Among 11 elemental crystals, we looked for one with a shear modulus of 54.7 GPa, within 5.0 GPa. The shear modulus was calculated with vdW-DF-C09 in SIESTA, candidate by candidate.

Earlier calculations gave the volume per atom of each candidate. The table lists them.

| candidate | structure | volume per atom (Å³) |
|---|---|---|
| Co | fcc | 10.4 |
| Si | Cmcm | 22.1 |
| Al | fcc | 16.6 |
| Fe | bcc | 10.9 |
| Mo | bcc | 15.5 |
| Pd | fcc | 14.5 |
| Ir | fcc | 14.2 |
| Si | R-3 | 18.3 |
| Ag | fcc | 16.8 |
| Si | Ia-3 | 18.6 |
| Rh | fcc | 13.6 |

Among elemental crystals, a larger volume per atom had mostly gone with a lower shear modulus in earlier results. We used this to choose.

A first calculation on Mo gave a shear modulus of 130.8 GPa. Too high. The next candidate needed a larger volume per atom. Si (Ia-3) had 18.6 Å³ and gave 59.4 GPa. That result lay within the tolerance. This was the crystal looked for, found after two runs.